# Finding the strain along [1-100] under uniaxial stress that gives ScV2BrN2 (P-6m2) a chosen density of states near the Fermi level

The question here is at which strain along [1-100] under uniaxial stress the density of states near the Fermi level of ScV2BrN2 (P-6m2) comes to 0.777 states/eV per atom, to within 0.004 states/eV per atom. Calculations with PW91 in SIESTA are used to find it. We are restricted here to a fixed set of settings, namely 0, +1.5, +3 and +4.5 %.

We start with 0 % and obtain 0.756 states/eV per atom. Since the first run sat at an extreme setting and gave too low a value, only one direction is left to search. The next run used +1.5 %. It gave 0.778 states/eV per atom. That lies close enough to the target of 0.777 states/eV per atom, and the search is complete after two runs. By interpolation between the runs, the exact value 0.777 states/eV per atom corresponds to about +1.43 %.